**The band gap of Sr3HfSnO7 (I4mm) as the biaxial strain in the (001) plane is varied**

We want to know the biaxial strain in the (001) plane for which the band gap of Sr3HfSnO7 (I4mm) comes to 2.99 eV within 0.01 eV. Calculations with PBEsol, carried out in Quantum ESPRESSO 7.5, will tell us. The calculations in this exercise can only be run at the following settings: 0, +0.75, +1.5 and +2.25 %.

The first calculation, at 0 %, yields 3.07 eV.

Since the first run already sat at an end of the range and came out too high, the search can only move the other way. +1.5 % gives 2.91 eV.

If we draw a straight line through the two most recent results, it meets the target near +0.75 %. We therefore run at +0.75 %, the closest setting we can use, and get 2.99 eV.

The result is within the accepted tolerance, so we can stop.

Taken together, the calculations above make up the following list of runs, given in chronological order.

| strain (%) | band gap (eV) |
|---|---|
| 0 | 3.07 |
| 1.5 | 2.91 |
| 0.75 | 2.99 |